For SrZrTi2O6 (P4/mmm), the pressure that gives a lattice parameter a of 3.8018 Å, within 0.0050 Å, is sought with PBE calculations in VASP. Available settings for runs: 0, 4, 8, 12 and 16 GPa, and none in between.

Run one: 0 GPa, with 3.9091 Å.
The value so far is too high. Since pressure usually shortens the lattice parameters, the next run uses 8 GPa, which gives 3.8517 Å.
A straight line through the last two runs reaches the target at about 15.0 GPa. The nearest available setting, 16 GPa, gives 3.8049 Å.
That is close enough to 3.8018 Å, within tolerance, so no further run is made.